The question here is which of 12 crystals that contain silver has a formation energy of -0.83 eV/atom, within 0.07 eV/atom. I calculated the formation energy for one candidate at a time with PBEsol in SIESTA. The search draws on the known mean atomic mass of each candidate, given in this table.

```
candidate            structure  mean atomic mass (u)
AgAu2Sb                   Amm2                 155.9
NaAgF3        cubic perovskite                  37.6
K3AgBr4                  Pm-3m                  68.1
CuAg3Sn4                 P-3m1                 107.7
Li2AgSbBr6               Fm-3m                  72.3
InAgAuSn                  P3m1                 134.6
ZnAg                     Fd-3m                  86.6
Ni2Cu3AgSn2               Pmm2                  81.7
InAgAuPd                 F-43m                 131.5
RbAgF3                  I4/mcm                  50.1
La3Ag2Au2Sn4              Imm2                 136.5
InAgAu2                   Amm2                 154.2
```

The choice was guided by earlier results for crystals that contain silver, in which a higher mean atomic mass mostly came with a higher formation energy. I began with AgAu2Sb, which gave 0.04 eV/atom. The value was too high. ZnAg has a lower mean atomic mass (86.6 u) and gave -0.01 eV/atom. With the result too high, a lower mean atomic mass was called for, and RbAgF3 (50.1 u) came next, giving -1.96 eV/atom. From the last two results, a linear estimate pointed to a mean atomic mass of about 71.3 u. Among the remaining candidates, Li2AgSbBr6 was closest, with 72.3 u, and its result was -0.86 eV/atom. That places the crystal within the tolerance, and the search among the candidates ended there.